**A search over thickness of a film with (110) faces for a given surface energy in LaAs (rock salt)**

At what thickness of a film with (110) faces does the surface energy of LaAs (rock salt) come to 1.304 J/m², within 0.004 J/m²? Calculations with r2SCAN in the unnamed code will settle this. It is worth stating the constraint explicitly: the only settings available for runs are 6.6, 11, 15.3 and 19.7 Å.

A first run at 15.3 Å yields 1.224 J/m². The result lies below the target, and one run alone does not tell us the direction. At 19.7 Å we get 1.217 J/m². The step led away from the target, so we switch to 11 Å on the other side, which gives 1.242 J/m². The last step went the right way but not far enough, so we go on to 6.6 Å. This gives 1.305 J/m². This result is within the tolerance, so the search is finished.